Using VASP with PBEsol, runs for WO3 (P4/nmm) at different values of biaxial strain in the (100) plane are made until the density comes within 0.006 g/cm³ of 7.024 g/cm³. We can run at -1.5, -1, -0.5 and 0 %, with nothing in between.

A first run is made at 0 % and gives 6.906 g/cm³. Result too low at this point. It is known that stretching a crystal usually lowers its density. Following that, -1 % was tried and gave 6.983 g/cm³. The target should fall at about -1.53 %, going by a straight line through the last two runs. -1.5 % is the nearest available choice and gives 7.021 g/cm³. Close enough to 7.024 g/cm³. Done after three runs.